**Finding a density match among crystals of space group P-3m1 that contain silver**

Search across 13 crystals of space group P-3m1 that contain silver. Target density: 9.635 g/cm³ ± 0.200 g/cm³. Each candidate is run with PET-OMat-S in UPET 0.3.1. The table lists the known mean atomic mass of each candidate.

| candidate | mean atomic mass (u) |
|---|---|
| NiAg | 83.3 |
| RbAgCl2 | 66.1 |
| CuAgSn2 | 102.2 |
| Cs2CrAgCl6 | 63.8 |
| KAgCl2 | 54.5 |
| CuAgSb2 | 103.7 |
| InAgB2C2 | 44.7 |
| In2Ag9Sn | 109.9 |
| NiCu2Ag | 73.4 |
| NiAgSb2 | 102.5 |
| CsAgCl2 | 77.9 |
| K3Cr2AgO8 | 32.7 |
| MgAl2AgAu2 | 96.7 |

Among crystals of space group P-3m1 that contain silver, earlier results link a higher mean atomic mass to a higher density in most cases. The search uses this to pick the next candidate. Run 1, NiCu2Ag: 9.283 g/cm³. The result is below target, so CsAgCl2, with a higher mean atomic mass of 77.9 u, is next. It gives 4.203 g/cm³. CsAgCl2 breaks the rule of thumb. Other factors besides mean atomic mass matter here. Result too low. Next candidate In2Ag9Sn, mean atomic mass 109.9 u, higher than before. Result 9.534 g/cm³. Target met. This crystal ends the search after three runs.